The aim here is to find which of 13 crystals of space group P-4m2 has a longitudinal speed of sound of 3.17 km/s within 0.10 km/s, calculating the longitudinal speed of sound with PBEsol in VASP 6.6.1 for one candidate at a time. Known values of the mean atomic mass for all candidates are collected in the following table.

```
candidate   mean atomic mass (u)
Mg2TeSe                     63.8
CsKCdSe2                    88.5
Ga4AsP3                     55.8
Pt2NCl                     109.9
CdCoO2                      50.8
Sc2AlInN4                   36.0
SiGe2Sn                     73.0
In2SbAs                    106.6
La2O3                       65.2
ZrTiCo2Sb2                  83.4
YGaN2                       46.7
CuAgI2                     106.3
ZnCd2HgTe4                 125.1
```

Earlier results for crystals of space group P-4m2 show that those with a higher mean atomic mass mostly have a lower longitudinal speed of sound, and this guided the choice of candidates.

The first calculation, for Sc2AlInN4, gives a longitudinal speed of sound of 7.02 km/s. To bring the value down, the search moves to a higher mean atomic mass and takes ZnCd2HgTe4 (125.1 u), which gives 3.20 km/s. This is the crystal the search was looking for, so no further candidates were examined.